We ask at which biaxial strain in the (001) plane the volume per atom of FeNi6Pt (P4/mmm) reaches 10.990 Å³, within 0.020 Å³, and answer with PBEsol calculations in VASP 6.6.1. Runs are available at -4.5, -3, -1.5 and 0 % and at no other setting.

The search begins at 0 %, which gives 11.131 Å³.

With the value too high, the study turns to the side that the physics favours, because stretching a crystal usually gives it more volume. It runs -3 % and obtains 10.835 Å³.

A straight line through the two latest points meets the target near -1.4 %. At -1.5 %, the closest available setting, we obtain 10.988 Å³.

With this the search reaches 10.990 Å³ within the tolerance and stops.